**Search for a target ionisation energy among single layers**

Using r2SCAN+D4 in VASP 6.6.1, I went through 9 single layers one at a time to find one with an ionisation energy of 6.91 eV, allowing 0.04 eV. The crystal structures had been relaxed with PBEsol before these calculations. The table below lists the band gap of each candidate, taken from earlier calculations.

```
candidate  band gap (eV)
Sb2S3                1.4
Sb2Se3               1.0
InSe                 2.2
BePS3                2.5
Al3BN4               3.4
AlN                  3.4
SbAsTeSe2            0.6
BePO3                3.8
AlBN2                3.8
```

In earlier results for single layers, the ionisation energy was mostly higher when the band gap was larger, which I used to pick the next candidate. The search began with InSe, for which I got 6.28 eV. That was too low, so I took a crystal with a larger band gap next: AlN, with a band gap of 3.4 eV. It gave 5.55 eV. The step to AlN led away from the target, against expectation, so the band gap did not tell the whole story. The search continued. Since the value was too low, I went for BePO3, with a larger band gap of 3.8 eV. It came out at 6.92 eV. With 6.92 eV, BePO3 met the target, and I stopped there after three runs.